For W2Te3Se (P3m1), the pressure giving a band gap of 0.46 eV within 0.01 eV is located with PBE+D3(BJ) calculations in the unnamed plane-wave code. Only 0, 1.5, 3 and 4.5 GPa are supported as settings for new runs.

The calculation at 0 GPa yields 0.63 eV.

The opening run at the outermost setting gave too high a value. The search was accordingly continued on the only side left, with 3 GPa, for which 0.46 eV was obtained.

This result lies within the tolerance of the target value, so no further runs were made.